# Screening crystals that contain palladium by volume per atom

This search runs through 12 crystals that contain palladium, one calculation at a time, until one has a volume per atom of 19.34 Å³, within 0.30 Å³. All calculations use PBE in VASP 6.6.1.

We already know the mean atomic mass of all candidates. The table lists it.

| candidate | structure | mean atomic mass (u) |
|---|---|---|
| Pd4SiPb | Pmmn | 110 |
| Ti2NiPdSi2 | P2_1/m | 53 |
| InPd2BiSb2 | R3m | 130 |
| Co3Pd3Si2Ge | P-6 | 69 |
| CoPd3 | Cu3Au type | 95 |
| Pd2Pb | P6_3/mmc | 140 |
| MnCoPdPt | Pmm2 | 104 |
| PdPt2RuSi4 | Pm | 89 |
| PdPt | C2/m | 151 |
| MnFePd | I4mm | 72 |
| PdRh | P4/mmm | 105 |
| LuPdGe | P6_3mc | 118 |

Among crystals that contain palladium, a higher mean atomic mass has mostly gone together with a larger volume per atom in earlier results, and the search makes use of this.

Starting with Ti2NiPdSi2, we find a volume per atom of 14.07 Å³.

Since the value falls short, the search moves to CoPd3, whose mean atomic mass of 95 u is higher. It gives 14.41 Å³.

To bring the value up toward the target, we take InPd2BiSb2, with a higher mean atomic mass of 130 u. Its result is 24.50 Å³.

Joining the last two results with a straight line points to a mean atomic mass near 112 u. The closest remaining candidate is Pd4SiPb, at 110 u, which yields 16.84 Å³.

A linear estimate from the two latest results suggests a mean atomic mass of roughly 117 u. Among those not yet tried, LuPdGe is nearest, with 118 u. Its result is 19.26 Å³.

That result lies within the tolerance, which makes this crystal the one being sought. The search ends after five runs.